To establish the strain along [1-100] under uniaxial stress that gives Zn2Cd3Se2S3 (R3m) a band gap of 2.56 eV, within 0.01 eV, a series of mBJ calculations is run in VASP. All calculations used structures that had previously been relaxed with PBEsol. Calculations are available only at -4.5, -3, -1.5 and 0 %.

The first run, at 0 %, gives 2.63 eV. A value that is too high at the very edge of the range leaves only one direction open. Accordingly, −3 % is tried next, with a result of 2.53 eV.

The last two results, joined by a straight line, point to about −2.1 %. The nearest available setting is used, at −1.5 %, and gives 2.58 eV. The search ends without a setting that satisfies the tolerance. Settings −3 % and −1.5 % are neighbours, and the target of 2.56 eV lies between their results. Of these, −1.5 % comes closest, at 2.58 eV. Interpolating linearly, the target would be reached near −2.1 %.